Selection among crystals of space group P-3m1 of a crystal with a prescribed mean nearest-neighbour distance

Among 16 crystals of space group P-3m1, a crystal is sought whose mean nearest-neighbour distance is 3.1111 Å, to within 0.0200 Å. For this purpose the mean nearest-neighbour distance is calculated candidate by candidate with rev-vdW-DF2 using VASP.

For all candidates the mean atomic mass is known in advance. The values are given in the following table.

| candidate | mean atomic mass (u) |
|---|---|
| Pt2MoSe6 | 106.66 |
| TiN2O6F2 | 19.08 |
| TiSn2Se4S2 | 73.92 |
| CdGe2Br6 | 81.90 |
| TiPtSe4 | 93.14 |
| Hf2PtSe2S4 | 93.14 |
| PtTeSe | 133.88 |
| ZrPtS4 | 69.09 |
| TaSn2S6 | 67.86 |
| PtSnS4 | 73.67 |
| AlNi | 42.84 |
| Al2SeS2 | 39.41 |
| PtSn4S10 | 66.03 |
| Mo5Se6S4 | 72.12 |
| VSn2Se6 | 84.69 |
| Sn3Te2Se | 115.05 |

The selection makes use of the observation, from earlier results for crystals of space group P-3m1, that a higher mean atomic mass is mostly accompanied by a larger mean nearest-neighbour distance.

A value of 2.4825 Å results for ZrPtS4, the first candidate. This result is too low, so a crystal with a higher mean atomic mass is taken next: Sn3Te2Se, with a mean atomic mass of 115.05 u. It gives 3.1044 Å. The result lies within the tolerance of the target, so this is the crystal that was looked for, and the search is concluded after two runs.